Which of 11 films with (111) faces reaches a work function of 4.705 eV, within 0.080 eV? To answer this, I computed the work function of one candidate at a time with PBE in VASP. From earlier calculations, I compiled the mean nearest-neighbour distance of all candidates, as listed below.

| candidate | crystal structure | film | mean nearest-neighbour distance (Å) |
|---|---|---|---|
| Ti2Al3(111) | – | 12 Å, Ti at the surface | 2.7897 |
| Sr3Ca(111) | – | 14 Å, Ca at the surface | 4.0556 |
| Cs2WCl6(111) | Fm-3m | 12.2 Å | 2.6778 |
| Ni3Pt(111) | Cu3Au type | 8.4 Å | 2.5426 |
| NiAs2(111) | fluorite | 10.2 Å | 2.5108 |
| Fe3Pt(111) | Cu3Au type | 6.5 Å | 2.6203 |
| ScAlPt6(111) | – | 9 Å, Al at the surface | 2.7193 |
| La3Sn(111) | Cu3Au type | 8.7 Å | 3.4167 |
| Be2B(111) | antifluorite | 10.6 Å | 1.9467 |
| Al(111) | – | 12 Å, Al at the surface | 2.8582 |
| Zr3Al(111) | – | 8 Å, Al at the surface | 3.0203 |

Among films with (111) faces, a larger mean nearest-neighbour distance has in earlier calculations mostly gone together with a smaller work function, and I relied on this to choose the next candidate.

I started the search with La3Sn(111), whose work function came out as 2.994 eV.

That is too low. Moving to a smaller mean nearest-neighbour distance, I calculated NiAs2(111), whose mean nearest-neighbour distance is 2.5108 Å, and found 4.751 eV.

This matches the target of 4.705 eV within the tolerance, so the search ended here after two runs.